**Finding the pressure that gives NbAlO4 (P2_1/c) a chosen density**

The task here is to find the pressure that brings the density of NbAlO4 (P2_1/c) to 5.61 g/cm³, with a tolerance of 0.01 g/cm³. The answer comes from calculations with PBEsol using VASP. Calculations are available only at the following settings: 0, 3, 6 and 9 GPa.

A first run at 0 GPa yields 5.42 g/cm³. The value so far is too low. Since pressure raises the density, the next setting should lie on the side this indicates, so we try 6 GPa. It gives 5.55 g/cm³. A straight line through the last two runs reaches the target at about 8.8 GPa. The nearest available setting is 9 GPa, which gives 5.61 g/cm³. The search therefore ends after three runs, since the result is within the tolerance.